The question is which of 12 crystals of four elements has a formation energy of -0.81 eV/atom, within 0.10 eV/atom. Candidates were calculated one after another with PBE using VASP 6.6.1.

The candidates are listed below together with their known mean atomic mass.

```
candidate             mean atomic mass (u)
FeNiSiGe (P2_1)                         54
TaNbV2N4 (Pm)                           54
Pr2MnIn3Pt4 (P2_1/m)                   146
Er14CrSn2As12 (R3)                     122
CaHfTeO2 (I4mm)                         76
Zr2HfSiO8 (Cmmm)                        43
Sc4PClO4 (C2/m)                         31
Cs4HI2F (Cmmm)                         101
BaSr2Zr3O9 (Cmmm)                       49
LaNi2SiBi (I4mm)                        99
Na2CoSiO4 (C2/m)                        25
Ca4Ag2PbBi (R-3m)                       99
```

Earlier results for crystals of four elements show that those with a higher mean atomic mass mostly have a higher formation energy. This relation was used to guide the choice of candidates.

For CaHfTeO2, the first candidate, the calculation gave -2.59 eV/atom. As the value fell short of the target, Pr2MnIn3Pt4, whose mean atomic mass is higher at 146 u, was calculated next and gave -0.68 eV/atom. As the value exceeded the target, Er14CrSn2As12, whose mean atomic mass is lower at 122 u, was calculated next and gave -1.00 eV/atom. A mean atomic mass between 122 u and 146 u was indicated for the wanted crystal by the results obtained so far and by the rule that guided the search. No remaining candidate has a mean atomic mass within that range, and the search was concluded with no crystal found after three runs. The closest value among the crystals examined was -0.68 eV/atom, for Pr2MnIn3Pt4.